# Screening crystals of three elements by effective electron mass

To find a crystal with an effective electron mass of 0.22 mₑ (within 0.04 mₑ) among 11 crystals of three elements, I ran PBE+D3 calculations in Quantum ESPRESSO 7.5, one candidate after another. The crystal structures themselves come from an earlier relaxation with PBEsol. For each candidate, the band gap is known from earlier work, and I've listed it below.

| candidate | band gap (eV) |
|---|---|
| BaSrO4 (Amm2) | 2.404 |
| AlInO3 (R32) | 2.585 |
| Cd6Te5Se (Cm) | 0.624 |
| LaTeF (P4/nmm) | 0.488 |
| Al2AsP (R3m) | 1.376 |
| LiSbF6 (R-3) | 5.129 |
| CsCuSe2 (Cmcm) | 0.827 |
| Al3Sb2As (P3m1) | 0.426 |
| Li5PO (F-43m) | 0.744 |
| Ga2HgS4 (Ama2) | 0.700 |
| AlAgCl4 (P-42c) | 3.514 |

Within crystals of three elements, earlier results point to a larger effective electron mass for those with a larger band gap in most cases, so I used that as a guide.

AlAgCl4 was calculated first and gave an effective electron mass of 0.45 mₑ. Being above the target, this pointed towards a smaller band gap, so I took AlInO3 next, with a band gap of 2.585 eV, and got 0.27 mₑ. A straight line through the last two results puts the target at a band gap of about 2.327 eV. Of those left, BaSrO4 comes nearest with 2.404 eV, and it gave 1.03 mₑ. BaSrO4 went the wrong way, contrary to the rule of thumb, which shows that the band gap is not the whole story. With the result too high, I turned to Al3Sb2As, which has a smaller band gap (0.426 eV), and obtained 0.10 mₑ. Drawing a straight line through the two latest results gives about 0.681 eV for the band gap. Ga2HgS4, at 0.700 eV, is the nearest of the remaining crystals, and its result was 0.21 mₑ. This crystal fits the target, so no further candidates needed checking.